Which of the crystals that contain bismuth has the wanted bulk modulus?

The goal here is to find, among 11 crystals that contain bismuth, a crystal with a bulk modulus of 34.5 GPa, within 3.0 GPa. Each candidate is calculated separately with PET-OMat-S in UPET.

The mean nearest-neighbour distance of each candidate is known from earlier calculations and is listed below.

| candidate | structure | mean nearest-neighbour distance (Å) |
|---|---|---|
| In2CoNiBi2 | R3m | 2.707 |
| GaFe3Bi | R-3m | 2.581 |
| AlBiS3 | P2_1/m | 2.500 |
| Ca2ZnBi2 | Ibam | 2.970 |
| TaNb3Ge4Bi2Sb2 | I4mm | 2.798 |
| ScTi2BiO6 | R3 | 2.052 |
| PtBi4 | P4/nbm | 2.973 |
| NbVBi2O8 | I-4m2 | 1.911 |
| BaCaMg4Bi4 | P2/m | 3.055 |
| Cu2AuBi3 | P-3m1 | 2.752 |
| Al6BiSbAs4 | C222 | 2.542 |

Earlier results for crystals that contain bismuth show that those with a larger mean nearest-neighbour distance mostly have a lower bulk modulus. We use this to guide the choice of the next candidate. First, we calculate Al6BiSbAs4. The result is 57.4 GPa. Since the result is above the target, we look for a larger mean nearest-neighbour distance. Cu2AuBi3, at 2.752 Å, gives 67.1 GPa. The result for Cu2AuBi3 moved away from the target, against the rule of thumb. So the mean nearest-neighbour distance is not all that counts. The search goes on. Since the result is above the target, we look for a larger mean nearest-neighbour distance. BaCaMg4Bi4, at 3.055 Å, gives 32.4 GPa. The search ends with BaCaMg4Bi4, whose value of 32.4 GPa meets the target.